## Which of the crystals that contain tantalum has the desired density of states near the Fermi level?

Among 14 crystals that contain tantalum, I looked for one with a density of states near the Fermi level of 1.170 states/eV per atom (within 0.030 states/eV per atom), calculating candidates one by one with PBEsol in the unnamed code.

For each candidate, the mean nearest-neighbour distance from earlier calculations is as follows.

```
candidate   structure  mean nearest-neighbour distance (Å)
TiTa3C4        I4/mmm                               2.1940
TiTaO4           Cmmm                               1.9958
TiTaSi3Ge          C2                               2.5499
Ta3P2C            R32                               2.4113
TaNbRu3W         P4mm                               2.6805
ZrTaB2         P4/mmm                               2.3461
BaNaTa2O6      P4/mmm                               2.1713
TaVN2            Pmm2                               2.1226
Ta3Mo5          Im-3m                               2.7528
TaSbSe4          Cmmm                               2.5852
Ta2C        CdI2 type                               2.1777
Ta3Ag      Cu3Au type                               2.9053
HfTaNbRu3        P4mm                               2.7128
Ta2WCN2            Pm                               2.0714
```

Earlier results for crystals that contain tantalum show that those with a larger mean nearest-neighbour distance mostly also have a higher density of states near the Fermi level, and this is used to guide the choice of candidates.

The first candidate is TiTaSi3Ge, with a calculated density of states near the Fermi level of 0.258 states/eV per atom. Too low, so Ta3Ag was next, as its mean nearest-neighbour distance of 2.9053 Å is larger. The result was 1.157 states/eV per atom. This crystal is accordingly the one that was being looked for, and no further candidates need to be examined.